We sought the thickness of a film with (110) faces at which the minimum direct gap of SrCl2 (fluorite) reaches 4.863 eV, within 0.002 eV, using PBE calculations in SIESTA 5.4.2. Runs can be carried out only at 7.3, 12.2, 17.1 and 22 Å, with no intermediate settings.

A first calculation at 17.1 Å gives a value of 4.859 eV. The result lies below the target. Because the direction of change is not yet known, a second run at 12.2 Å was performed, which gives 4.838 eV. The direction proved wrong, so we continued at 22 Å, on the opposite side, where the result is 4.864 eV. The value is within the tolerance, which ends the search.

All runs described above are summarised below, listed in the sequence in which they were performed.

```
thickness (Å)  minimum direct gap (eV)
17.1                             4.859
12.2                             4.838
22                               4.864
```